Search over pressure for a target band gap in Mg3Sb2 (P-3m1)

For Mg3Sb2 (P-3m1), the pressure was sought at which the band gap equalled 0.558 eV to within 0.006 eV. All runs used HSE06@PBE in GPAW. All calculations used structures previously relaxed at the PBEsol level. Runs were restricted to 0, 1, 2, 3 and 4 GPa.

The first run, at 0 GPa, gave 0.647 eV. The search started from an end setting, where the value was found to be too high. This left settings on one side only. 1 GPa followed and yielded 0.622 eV. A straight line through the last two runs reached the target at about 3.6 GPa. The nearest available setting was 4 GPa, which gave 0.521 eV. The last two runs, joined by a straight line, indicated about 2.9 GPa. At 3 GPa, the closest available, the result was 0.555 eV. The tolerance was met, and the search ended here.